The target is a mean nearest-neighbour distance of 3.218 Å ± 0.002 Å for BaPb2 (Pnma). The share of Ba replaced by Ca is varied and each setting is evaluated with HSE06 in the unnamed plane-wave code. Calculations are available only at the following settings: 0, 12.5, 50, 87.5 and 100 %.

The search starts at 0 %, giving 3.279 Å. With the first result, obtained at the end of the range, exceeding the target, the remaining candidates all lie on one side. 50 % follows and yields 3.225 Å. The change was in the right direction but insufficient. Continuing to 100 % gives 3.218 Å. With this result inside the tolerance, the search concludes after three runs.